### Screening crystals of the NiAs type for a target density of states near the Fermi level

Aim: among 9 crystals of the NiAs type, find one with a density of states near the Fermi level of 0.427 states/eV per atom, within 0.020 states/eV per atom. Candidates are calculated one by one with PW91 in Quantum ESPRESSO.

From earlier calculations, the candidates have the following volumes per atom:

```
candidate  volume per atom (Å³)
CuSn                      19.32
NbP                       16.27
CuBi                      21.89
NbN                       10.73
NbC                       11.26
AlCu                      15.57
SiC                        8.50
NbS                       16.05
BAs                       12.69
```

Since a larger volume per atom has mostly meant a higher density of states near the Fermi level for crystals of the NiAs type in earlier results, the next candidate is picked by its volume per atom.

Starting with CuSn, the calculated density of states near the Fermi level is 0.332 states/eV per atom. To go up, the next choice is CuBi, whose volume per atom of 21.89 Å³ is larger. It gives 0.415 states/eV per atom. This crystal is the one the search was looking for.